### Screening films that contain cadmium by surface energy

The search asks which of 14 films that contain cadmium has a surface energy of 0.922 J/m², within 0.010 J/m². The surface energy is calculated with Stillinger-Weber in LAMMPS 22 Jul 2025, one candidate at a time.

Earlier calculations supply the mean nearest-neighbour distance of the candidates, and the table below gathers these values.

```
candidate         crystal structure    film  mean nearest-neighbour distance (Å)
ZnCdHgSe3(11-20)               P3m1  10.5 Å                                 2.54
ZnCdSeS(11-20)                 P3m1   8.1 Å                                 2.42
Zn2CdS3(100)                 Cmc2_1  17.8 Å                                 2.38
CdSe(110)               zinc blende  10.8 Å                                 2.62
ZnCd2S3(100)                     C2  18.0 Å                                 2.42
Zn4CdTe4Se(100)                Imm2   8.6 Å                                 2.59
Cd2SeS(11-20)                  P3m1  10.5 Å                                 2.55
ZnCd4Se2S3(100)                Imm2   8.2 Å                                 2.48
Zn2CdSeS2(100)                 Imm2   8.0 Å                                 2.40
Zn4CdSe5(100)                 I-4m2   8.2 Å                                 2.47
Cd4HgS5(11-20)                  R3m   8.4 Å                                 2.53
Cd3TeSeS(010)                    Cm   8.7 Å                                 2.60
CdS(11-20)                 wurtzite  10.3 Å                                 2.53
Cd3Te2Se(010)                  Imm2   6.9 Å                                 2.69
```

Since earlier results for films that contain cadmium show that those with a larger mean nearest-neighbour distance mostly have a lower surface energy, the mean nearest-neighbour distance served as a guide in choosing the next candidate.

The search starts with ZnCd4Se2S3(100), whose surface energy comes out at 0.874 J/m². Since the value lies below the target, the search moves to a smaller mean nearest-neighbour distance and takes ZnCdSeS(11-20) (2.42 Å), which yields 0.927 J/m². This crystal is therefore the one the search was looking for, found after two runs.